Which of 10 crystals of four elements has a density of 4.9 g/cm³, within 0.2 g/cm³? Candidates are calculated one at a time with PBEsol using GPAW. The mean atomic mass is already known for each candidate. It is listed below.

```
candidate           mean atomic mass (u)
ScRh6Se2C2 (Pm)                    76.76
Cu4SiCS6 (C2)                      40.55
Ti3Ni3SiGe2 (P-6)                  54.78
Ta6VSiC4 (P-6m2)                  101.06
VTl3Se3S (R3m)                    116.63
Rb2KAsCl6 (Fm-3m)                  49.77
ZrTi2PbS6 (P4/mmm)                 58.65
Mg2SnH2O5 (Imm2)                   24.93
CsRbSnI6 (P4/nmm)                 122.05
Rb12IBr10Cl (C2/m)                 82.79
```

Candidates are chosen with one trend in mind. In earlier results for crystals of four elements, those with a higher mean atomic mass mostly show a higher density.

For VTl3Se3S, the first candidate, the density is 7.1 g/cm³. This lies above the target. Next is Ta6VSiC4, whose mean atomic mass is lower, at 101.06 u. Its result is 13.1 g/cm³. The result for Ta6VSiC4 moved away from the target, against the rule of thumb. So the mean atomic mass is not all that counts. The search goes on. Since the value exceeds the target, the next candidate should have a lower mean atomic mass. This is Mg2SnH2O5, at 24.93 u, which yields 3.0 g/cm³. The last two results, joined by a straight line, suggest a mean atomic mass of about 39.25 u. Cu4SiCS6 is nearest among those left, at 40.55 u. It gives 3.9 g/cm³. A linear estimate from the last two results points to a mean atomic mass near 57.91 u. The closest remaining candidate is ZrTi2PbS6 (58.65 u). Its result is 5.0 g/cm³. This crystal meets the target. No further candidates were checked.